A minimum direct gap of 2.519 eV, within 0.100 eV, is the target for a search among 12 crystals of space group P2_1/m. The calculations use GLLB-SC in GPAW 26.7.0, one candidate after another. The geometries used here had been relaxed with rev-vdW-DF2.

For each candidate, the mean atomic mass is already available:

\begin{tabular}{lr}
\hline
candidate & mean atomic mass (u) \\
\hline
Sn2SeS & 87 \\
PtSnSe4 & 105 \\
SnPb2O3 & 97 \\
GeSnSeS & 76 \\
SnPbO2 & 89 \\
PdSeO3 & 47 \\
Ge2SeS & 64 \\
WMoO6 & 47 \\
Mo2SeS3 & 61 \\
W2SeS3 & 90 \\
MoO3 & 36 \\
GeSnTeSe & 99 \\
\hline
\end{tabular}

For crystals of space group P2_1/m, earlier results link a higher mean atomic mass to a smaller minimum direct gap in most cases. The choice of the next candidate follows this trend.

The search starts with W2SeS3, which gives 1.837 eV.

Since the value lies below the target, GeSnSeS is chosen next for its lower mean atomic mass of 76 u. It yields 1.560 eV.

Against the rule of thumb, GeSnSeS moved the result away from the target. The mean atomic mass alone does not decide the outcome. Since the value lies below the target, Mo2SeS3 is chosen next for its lower mean atomic mass of 61 u. It yields 1.740 eV.

The result is too low. A crystal with a lower mean atomic mass follows, PdSeO3 at 47 u, and gives 2.495 eV.

This is the crystal that was looked for, and the search stops here.